We calculate the substitution energy of 13 germanium-doped crystals that contain silicon one by one with PBEsol in the unnamed code until one lands within 0.100 eV of 0.745 eV.

The following table gives the distance to the site's neighbours of the candidates, taken from earlier calculations.

```
candidate   crystal structure                                                             defect  mean distance to neighbours (Å)
Hf5Si3               P6_3/mcm                                         Ge-doped, cell of 48 atoms                           2.8842
ThSiS                  I4/mmm                                         Ge-doped, cell of 30 atoms                           2.9254
PdPtSi2                P2_1/m  Ge-doped, −3% biaxial strain in the (010) plane, cell of 32 atoms                           2.6261
CdCu2SiS4              Pmn2_1                                         Ge-doped, cell of 32 atoms                           2.2480
Mo5Si3                 I4/mcm                                         Ge-doped, cell of 48 atoms                           2.5834
Si2CN4                   Aea2                                         Ge-doped, cell of 28 atoms                           1.6606
WMoSi4                   Imma                                         Ge-doped, cell of 36 atoms                           2.6366
ZrSiO4               I4_1/amd                                         Ge-doped, cell of 36 atoms                           1.7340
MgCu2SiSe4             Pmn2_1                                         Ge-doped, cell of 32 atoms                           2.3956
CdSiP2                  I-42d                                         Ge-doped, cell of 40 atoms                           2.5616
HfNi2Si2               I4/mmm                                         Ge-doped, cell of 45 atoms                           2.3077
NiSi                     Pnma                                         Ge-doped, cell of 32 atoms                           2.4578
BeAg2SiS4                 I-4                                         Ge-doped, cell of 40 atoms                           2.2389
```

Within germanium-doped crystals that contain silicon, a larger distance to the site's neighbours mostly means a lower substitution energy, as earlier results show. This trend steers the selection.

The first candidate is Ge-doped CdSiP2, with a substitution energy of 1.591 eV. That is too high, so the next candidate has a larger distance to the site's neighbours: Ge-doped Hf5Si3, at 2.8842 Å. It gives 0.145 eV. A linear estimate places the target at about 2.7503 Å in distance to the site's neighbours, so we run Ge-doped WMoSi4, whose distance to the site's neighbours of 2.6366 Å is nearest. The result is 0.698 eV. That value meets the target, which identifies this crystal and ends the search.